**Finding a crystal with a given minimum optical phonon frequency among crystals that contain calcium**

The aim of this search is to find which of 9 crystals that contain calcium has a minimum optical phonon frequency of 91 cm⁻¹, within 3 cm⁻¹. The minimum optical phonon frequency is calculated with PET-OMAD-S in UPET for one candidate at a time.

The following table collects the volume per atom of every candidate, taken from earlier calculations.

```
candidate    structure  volume per atom (Å³)
Ca2PI             R-3m                  28.5
Sr2CaO3          P-3m1                  15.7
CaCl2             Pbcn                  27.0
Ca2Mg3Si          R-3m                  24.3
Ca2MgSe3         P-3m1                  23.5
Ca2ZnAs2        I4/mmm                  27.1
Ca2Mg4Bi3Sb       P3m1                  29.0
CaMg2N2          P-3m1                  13.0
Ca4Au2PbBi        R-3m                  26.1
```

Earlier results for crystals that contain calcium indicate that a larger volume per atom mostly goes together with a lower minimum optical phonon frequency. The choice of candidates was based on this.

Starting with Ca2PI, the calculated minimum optical phonon frequency is 68 cm⁻¹. With the result too low, Ca4Au2PbBi is chosen next for its smaller volume per atom of 26.1 Å³. It gives 32 cm⁻¹. For Ca4Au2PbBi, the value moved away from the target rather than towards it. The volume per atom therefore does not determine the outcome on its own, and the search goes on. Since the result lies below the target, the next candidate should have a smaller volume per atom. This is Sr2CaO3, with 15.7 Å³, and its calculation gives 95 cm⁻¹. With the result too high, Ca2MgSe3 is chosen next for its larger volume per atom of 23.5 Å³. It gives 90 cm⁻¹. Since this lies within the tolerance, the crystal in question is the one sought, and the search stops after four runs.